We want the strain along [100] under uniaxial stress that brings the band gap of SnSiO4 (P2) to 2.13 eV. A deviation of up to 0.01 eV is accepted. The runs use PBEsol, in VASP. Bear in mind that the runs are limited to -1.5, 0, +1.5 and +3 %.

To begin, we take 0 %. This yields 2.18 eV. That is too high. One run cannot show which way to go, so we try a second setting, at −1.5 %. It gives 2.22 eV. From the last two runs, a linear estimate gives roughly +1.9 %. The closest setting we can use is +1.5 %. There the value is 2.13 eV. That lies within the tolerance. The search is complete after three runs.